PET-OMat-S calculations in UPET are used to find at which share of N replaced by C the lattice parameter a of TaW2N3 (Amm2) equals 2.903 Å, within 0.003 Å. Calculations can be carried out only at the following settings: 0, 16.7, 50, 83.3 and 100 %.

A first run at 83.3 % yields 2.951 Å. A second run at 100 % is needed, as the value is too high and one point does not show the direction. It gives 2.955 Å. A run on the other side, at 50 %, follows because the last step led away from the target. It gives 2.938 Å. A run further on, at 16.7 %, follows because the last step went the right way but stopped short. It gives 2.920 Å. The last step went the right way but not far enough, so the next run is at 0 %, further on. It gives 2.902 Å. Here the result falls within the tolerance, which concludes the search.

In order of execution, the runs discussed so far are summarized below.

| share replaced (%) | a (Å) |
|---|---|
| 83.3 | 2.951 |
| 100 | 2.955 |
| 50 | 2.938 |
| 16.7 | 2.920 |
| 0 | 2.902 |